# Finding the biaxial strain in the (010) plane that gives PtIr7 (Cmmm) a chosen density

Target: a density of 22.85 g/cm³ for PtIr7 (Cmmm), within 0.06 g/cm³. The setting to vary is the biaxial strain in the (010) plane. All runs use vdW-DF-C09 in SIESTA. Only -2.4, -1.2, 0, +1.2 and +2.4 % can be used. Other settings are not available for runs.

The first run is at 0 %. It gives 22.38 g/cm³. The value so far is too low. It is known that stretching a crystal usually lowers its density. The next setting is therefore -2.4 %. It gives 22.99 g/cm³. The results at -2.4 % and 0 % bracket the target. So -1.2 %, which lies between, is tried next. It gives 22.68 g/cm³. The target, 22.85 g/cm³, sits between two neighbouring settings. These are -2.4 % and -1.2 %. Each result is outside the tolerance. -2.4 % gives the nearer value, 22.99 g/cm³. Interpolating between them gives roughly -1.9 %.

This table repeats each run described above. The rows keep the original order.

```
strain (%)  density (g/cm³)
0                     22.38
-2.4                  22.99
-1.2                  22.68
```